### Finding the biaxial strain in the (001) plane that gives ScSi4Sn3 (Pm-3m) a target density

The question here is at which biaxial strain in the (001) plane the density of ScSi4Sn3 (Pm-3m) reaches 4.752 g/cm³, within 0.010 g/cm³, and we answer it with PET-OMat-S calculations in UPET 0.3.1. Runs are only possible at the following settings: -1.5, -0.75, 0, +0.75 and +1.5 %.

Starting from 0 %, the result is 4.817 g/cm³. Our current value is too high. Physics points the way here: stretching a crystal usually lowers its density. Following that, we moved to +1.5 % and obtained 4.678 g/cm³. From a straight line through the previous two points, the target should lie at roughly +0.70 %. Running at the nearest setting, +0.75 %, gives 4.749 g/cm³. The result is within the tolerance, which completes the search after three runs.